The question was which of 13 crystals of space group C2/m has a band gap of 1.87 eV, within 0.20 eV. We calculated the band gap for one candidate at a time with HSE06 in VASP. Structure relaxation had been done in advance, with r2SCAN.

Each candidate's mean atomic mass was available before the search:

\begin{tabular}{lr}
\hline
candidate & mean atomic mass (u) \\
\hline
Ti3WO8 & 38.0 \\
AlInO3 & 38.0 \\
MgTiO3 & 24.0 \\
LaCO & 55.6 \\
Hf3N4 & 84.5 \\
Hf3P4 & 94.2 \\
LaSc6GaN8 & 36.9 \\
YScSi2O7 & 27.5 \\
YCu3Bi2O6 & 66.1 \\
TaAs2 & 110.3 \\
Sc5GaN6 & 31.5 \\
Zn2As2O7 & 35.7 \\
VGaO4 & 30.8 \\
\hline
\end{tabular}

For crystals of space group C2/m, earlier results indicated that the band gap is mostly smaller where the mean atomic mass is higher. The choice was guided by this.

First calculated was AlInO3, with a band gap of 3.86 eV. Since the result was too high, we chose YCu3Bi2O6, with a higher mean atomic mass (66.1 u). Its result was 2.82 eV. Joining the last two results by a straight line gave a mean atomic mass of about 91.8 u. We took Hf3P4, the nearest remaining candidate at 94.2 u, and got 0.00 eV. A linear estimate gave about 75.6 u for the mean atomic mass. The closest candidate left was Hf3N4, with 84.5 u, and it came out at 1.90 eV. This was the crystal we were looking for, so the search ended after four runs.